Using PBE+D3(BJ)+SOC in GPAW 26.7.0, I went through 8 crystals that contain aluminium one at a time to find one with a minimum direct gap of 1.0 eV, allowing 0.1 eV. Before these runs, the structures had already been relaxed with PBE.

The mean atomic mass of each candidate was already known and is listed below.

| candidate | mean atomic mass (u) |
|---|---|
| AlGa2P3 (P3m1) | 43.23 |
| GaAlN2 (R3m) | 31.18 |
| GaAlN2 (P3m1) | 31.18 |
| AlN (zinc blende) | 20.49 |
| AlAs (zinc blende) | 50.95 |
| Al2AsP (P-4m2) | 39.96 |
| AlP (zinc blende) | 28.98 |
| AlSb (zinc blende) | 74.37 |

I relied on a trend seen in earlier results for crystals that contain aluminium: a higher mean atomic mass mostly came with a smaller minimum direct gap.

1. First I calculated GaAlN2 (R3m). Its minimum direct gap was 2.6 eV.
2. Since the value was too high, I went for AlAs, with a higher mean atomic mass of 50.95 u. It came out at 1.7 eV.
3. That was too high, so I took a crystal with a higher mean atomic mass next: AlSb, with a mean atomic mass of 74.37 u. It gave 1.0 eV.

With this crystal inside the tolerance, the search was complete after three runs.